Task: find the biaxial strain in the plane normal to [001] at which Ge (diamond) has a shortest interatomic distance of 2.442 Å (tolerance 0.002 Å). Method: PBEsol, in the unnamed code. Restriction: the setting is limited to -3, -2.5, -2, -1.5, -1, -0.5, 0, +1, +1.5, +2, +2.5 and +3 %.

The first run is at −0.5 % and gives 2.453 Å. Result so far: too high. Known relation: stretching a crystal usually moves its atoms apart. Next setting accordingly: −3 %. Value: 2.428 Å.

The linear estimate is about −1.60 %, and the nearest setting available is −1.5 %. It gives 2.443 Å. This is within the tolerance, and the search ends.